The question is at which share of S replaced by Se the bulk modulus of LuS (rock salt) reaches 111.1 GPa, within 0.9 GPa. Calculations with r2SCAN in the unnamed plane-wave code answer it. The calculations cover only the settings 0, 25, 50, 75 and 100 %.

At 100 %, the first run gives 93.2 GPa.
Too low a result at the end of the range leaves only one direction open. The first run gave such a result. The next run therefore uses 50 %. It yields 101.0 GPa.
The value moved toward the target but did not reach it. So the next run is at 25 %, further along. It gives 106.0 GPa.
The target is not yet reached, though the step went the right way. The next run at 0 % gives 111.4 GPa.
This lies close enough to the target of 111.1 GPa. The search stops after four runs.